# Control of the uniaxial strain along z to set the shortest interatomic distance of HfO2 (fluorite)

Objective: the uniaxial strain along z at which HfO2 (fluorite) has a shortest interatomic distance of 2.191 Å, to within 0.001 Å. Method: PBEsol as implemented in the unnamed code. Calculations are available only at the following settings: -3, -2.5, -0.5, 0, +0.5, +1, +1.5, +2.5 and +3 %.

Starting at 0 %, the calculation returns 2.184 Å.

The result so far is too low. Given that stretching a crystal usually moves its atoms apart, +1.5 % is chosen next and yields 2.195 Å.

A straight line through the last two runs reaches the target at about +0.95 %. The nearest available setting, +1 %, gives 2.191 Å.

As this is within tolerance of the target value, no further runs are needed.

The complete run sequence, in order of execution, is given below.

| strain (%) | shortest distance (Å) |
|---|---|
| 0 | 2.184 |
| 1.5 | 2.195 |
| 1 | 2.191 |